Goal: a density of 5.426 g/cm³ (within 0.030 g/cm³) for SiGe2C (R3m), to be reached by adjusting the pressure. All runs used PBE in VASP 6.6.1. Settings available for the runs: 0, 3, 6, 9 and 12 GPa. Nothing in between could be run.

Started at 6 GPa. Result: 5.087 g/cm³. So far the result was too low. It is known that pressure raises the density. On that basis 9 GPa was chosen next. It gave 5.288 g/cm³. A straight line through the last two runs reached the target at about 11.1 GPa. The nearest available setting was 12 GPa, which gave 5.412 g/cm³. That met the target within the tolerance. The search was closed after three runs.